The aim is to identify, among 10 crystals with the rock-salt structure, one with an elastic constant C44 of 41.7 GPa within 1.0 GPa, and to this end the candidates are calculated one at a time with MACE-MPA-0 in MACE 0.3.16. The table below gives the mean nearest-neighbour distance of the candidates, taken from earlier calculations.

```
candidate  mean nearest-neighbour distance (Å)
ScBi                                      3.01
TiO                                       2.13
LaTe                                      3.24
MnS                                       2.56
AlSe                                      2.73
PbSe                                      3.11
GeTe                                      3.00
GaTe                                      2.96
LaBi                                      3.34
YBi                                       3.17
```

Previous results for crystals with the rock-salt structure suggest an opposing trend: where the mean nearest-neighbour distance is larger, the elastic constant C44 is mostly lower, and the search draws on this.

The first candidate is LaTe, and its elastic constant C44 is calculated to be 10.5 GPa.

Since this is too low, a crystal with a smaller mean nearest-neighbour distance is taken next: MnS, with a mean nearest-neighbour distance of 2.56 Å, which gives 29.3 GPa.

This falls short of the target, and the search therefore turns to a crystal with a smaller mean nearest-neighbour distance, namely TiO (2.13 Å). Its result is 56.0 GPa.

Across the three runs carried out, no crystal met the requirement. The guiding rule and the values already obtained indicate that the desired mean nearest-neighbour distance should lie between 2.13 Å and 2.56 Å, and because none of the untried candidates falls inside these bounds, the search was brought to an end. The nearest value was found for MnS, namely 29.3 GPa.